**Screening crystals that contain phosphorus by Young's modulus**

Among 13 crystals that contain phosphorus, we look for one whose Young's modulus is 248 GPa, to within 7 GPa. Each candidate is calculated in turn with PET-OMAD-S, using UPET.

The table below lists the mean nearest-neighbour distance of each candidate, as known from earlier calculations.

```
candidate                mean nearest-neighbour distance (Å)
AlBPN (R3m)                                           1.7646
NbAs2PI2 (Imm2)                                       2.5569
NaLiAsPN4 (I-4)                                       1.8252
AlB2AsP2 (I-4m2)                                      2.0783
Li4Zn4AsP3 (P-43m)                                    2.4705
Al4Ga4P7N (Cm)                                        2.2499
Zn4Cd2Hg2P4BrCl3 (Fmm2)                               2.3975
NbAsP (Cm)                                            2.5162
P2Se (I4_1/amd)                                       2.4655
Al4As3P (R3m)                                         2.4220
Cd2Sn2AsP3 (Pc)                                       2.5158
K4Ag2AsP (C2/m)                                       2.9026
AlGaIn8As4P6 (P1)                                     2.4994
```

Among crystals that contain phosphorus, a larger mean nearest-neighbour distance has mostly gone together with a lower Young's modulus in earlier results, and the search makes use of this. We begin with NbAsP and obtain 203 GPa. To bring the value up, we move to a smaller mean nearest-neighbour distance and take Al4Ga4P7N, at 2.2499 Å. The calculation gives 116 GPa. Contrary to the rule of thumb, Al4Ga4P7N lies further from the target. Evidently the mean nearest-neighbour distance is not the whole story, and we continue. To bring the value up, we move to a smaller mean nearest-neighbour distance and take AlBPN, at 1.7646 Å. The calculation gives 252 GPa. This crystal is therefore the one we were looking for.